Here the target is a minimum direct gap of 1.53 eV for Mg6SO5 (P2/m), within 0.01 eV, and the quantity we vary is the strain along [010] under uniaxial stress. Calculations are done with LDA in SIESTA 5.4.2. Keep in mind that the geometries come from a PBEsol relaxation carried out beforehand. Keep in mind that calculations are available only at -2.25, -1.5, -0.75 and 0 %, so the answer has to be one of these settings.

A first run at 0 % gives 1.76 eV. Result of the first run, at an extreme setting: too high. Settings on one side are therefore excluded, and -1.5 % is run next. It gives 1.61 eV. Drawing a straight line through the last two results, we expect the target at about -2.30 %. The nearest setting we can use is -2.25 %, and it gives 1.53 eV. That is close enough to the target of 1.53 eV, and the search ends after three runs.